# Th2BiN2 (I4/mmm): adjusting the pressure to reach a set lattice parameter a

For Th2BiN2 (I4/mmm), we look for the pressure at which the lattice parameter a comes to 4.058 Å, allowing a deviation of 0.002 Å. Each run uses PET-OMat-S in UPET 0.3.1. Calculations are available only at the following settings: 0, 1, 2 and 4 GPa.

At 1 GPa, the first result is 4.072 Å. The value so far is too high. Because pressure usually shortens the lattice parameters, the next setting should lie on the side this indicates, so we try 4 GPa. It gives 4.036 Å. Fitting a straight line to the last two results puts the target at roughly 2.2 GPa. Running at 2 GPa, the nearest setting, gives 4.059 Å. This is within the tolerance, so the search ends.